# Target volume per atom for Ba2SrTi3O9 (Cmmm): search over share of Ti replaced by Hf

Goal: a volume per atom of 14.2 Å³ for Ba2SrTi3O9 (Cmmm), within 0.1 Å³, by varying the share of Ti replaced by Hf. All runs use r2SCAN in VASP. The available settings are 0, 33.3, 66.7 and 100 %. Runs at other settings are not possible.

Run 1 at 33.3 %: 13.1 Å³.

To find the direction from a result that is too low, a second run is made at 0 %, giving 12.5 Å³.

Drawing a straight line through the last two runs puts the target at about 94 %. The run at 100 %, nearest to it, gives 14.2 Å³.

That is close enough to 14.2 Å³, and no further runs are made.